This exercise finds the biaxial strain in the (0001) plane giving NbN (NiAs type) an in-plane stress of -19.8 GPa, within 2.0 GPa. All runs are PBEsol calculations in VASP 6.6.1. Only the settings -2.4, -1.2, +1.2 and +2.4 % are available for runs.

At +2.4 %, the first calculation yields 16.2 GPa. It is known that more stretching needs more tensile stress. The value so far is too high, so the next run uses -1.2 %, with a result of -9.4 GPa. Fitting a straight line to the last two results puts the target near -2.7 %. The run at -2.4 %, the nearest setting, gives -19.7 GPa. The value is close enough to the target, so the search ends after three runs.